A wanted minimum direct gap for Hf2PtSeS5 (single layer), reached by changing the strain along the line at right angles to a shortest lattice vector under uniaxial stress

Search over strain along the line at right angles to a shortest lattice vector under uniaxial stress for Hf2PtSeS5 (single layer). Target minimum direct gap: 1.17 eV within 0.01 eV. Each run is a PBE calculation in GPAW 26.7.0. The choice is limited to -1, 0, +1 and +2 %. Runs at other settings are not possible.

First setting 0 %. The value comes out as 1.14 eV. Below target. With one point the trend is unknown, so +2 % is tried next. Result: 1.08 eV. By a straight line through the last two results, the target lies near −1.0 %. −1 % is the closest setting available. It yields 1.17 eV. This lies within the tolerance. The search ends.